### Searching among crystals of space group Cm that contain oxygen for a crystal with a chosen band gap

Calculations at the AM05 level in VASP are used here to find, one by one, which of 11 crystals of space group Cm that contain oxygen has a band gap of 3.5 eV, within 0.1 eV. The crystal structures used here had been relaxed beforehand with PBE.

Below, each candidate is listed with its known mean atomic mass.

| candidate | mean atomic mass (u) |
|---|---|
| AlGaO3 | 29 |
| ZrHfGe2O8 | 45 |
| MgZnCd4O6 | 53 |
| Al2SiGeO7 | 24 |
| HfGe2SnO8 | 48 |
| Sc2SiGeO7 | 28 |
| TaVO5 | 45 |
| TaNbO5 | 51 |
| In2SiGeO7 | 40 |
| HfTiGe2O8 | 42 |
| Ga2SiGeO7 | 32 |

For crystals of space group Cm that contain oxygen, earlier results indicate that band gap mostly falls where mean atomic mass is higher. The search uses this to pick candidates.

The first candidate is HfTiGe2O8, with a band gap of 2.7 eV. The value lies below the target. A candidate with a lower mean atomic mass is needed. Ga2SiGeO7, at 32 u, gives 2.5 eV. Contrary to the rule of thumb, the value for Ga2SiGeO7 lies further off, so mean atomic mass does not settle everything. The search goes on from here. Since the result is too low, Al2SiGeO7 is chosen next for its lower mean atomic mass of 24 u, and it gives 3.5 eV. That matches 3.5 eV closely enough, so the search stops after three runs.